## Tuning the lattice parameter c of InAuO (Cmme) by pressure

Using the unnamed code with PBE, the search determines the pressure at which the lattice parameter c of InAuO (Cmme) equals 4.45 Å, within a tolerance of 0.03 Å. No runs can be made between the listed settings, which are 0, 1.5, 3 and 6 GPa.

Starting at 0 GPa, the workflow obtains 4.77 Å. The latest result is too high. The next setting is taken from the side indicated by the fact that pressure usually shortens the lattice parameters, so the search proceeds to 1.5 GPa, where the value is 4.63 Å. The linear estimate from the last two runs is about 3.4 GPa. Taking the nearest available setting, 3 GPa, the calculation gives 4.46 Å. The result is within the tolerance, so the workflow accepts it and stops the search.